We have 10 crystals that contain magnesium, and we want to find one with a band gap of 2.356 eV, within 0.100 eV. The band gap is calculated with PBE+D3(BJ) in VASP, one candidate at a time. The crystal structures used here were relaxed beforehand with a different method, r2SCAN.

For each candidate, the mean atomic mass is already available. The table below lists it.

```
candidate     structure  mean atomic mass (u)
MgZn2CdSi2O8       C2/m                    32
Sr7Mg             P-6m2                    80
Mg4ZnCdO6            Pm                    31
SrMg3          P6_3/mmc                    40
MgSiO3           P2_1/c                    20
MgZnSe2            P3m1                    62
Mg4Se3S5             P1                    41
SrMg             P4/mmm                    56
MgGa2O4            Imma                    33
MgZnSiO4           Imma                    26
```

Among crystals that contain magnesium, a higher mean atomic mass mostly goes together with a smaller band gap, as earlier results show. This gives us a useful hint for choosing the next candidate. Our first choice is SrMg, and the calculation gives 0.000 eV. Since the value is too low, a crystal with a lower mean atomic mass is chosen next. This is Mg4ZnCdO6, with 31 u, and it gives 2.500 eV. The last two results define a straight line, and that line meets the target at a mean atomic mass of about 32 u. Of the remaining candidates, MgZn2CdSi2O8, with 32 u, is the best match. It gives 2.306 eV. This lies close enough to 2.356 eV, so the search ends with this crystal after three runs.